Which pressure gives Mg3Sb2 (P-3m1) the width of the top valence band I wanted

I wanted to find the pressure at which Mg3Sb2 (P-3m1) has a width of the top valence band of 2.62 eV, give or take 0.01 eV, and used r2SCAN in the unnamed code to get there. The only settings I can do runs at are -2, -1, 0, 0.3, 1.5, 1.8, 3, 4.2, 5, 7.5 and 10 GPa.

I started at 0 GPa and got 2.59 eV. The value is below the target, and with a single point I can't tell the direction, so I tried 3 GPa next, which gives 2.80 eV. A linear estimate from the last two runs gives roughly 0.43 GPa, so the next run was at 0.3 GPa, the closest I can do, with 2.62 eV. Since this is within the tolerance, I ended the search here.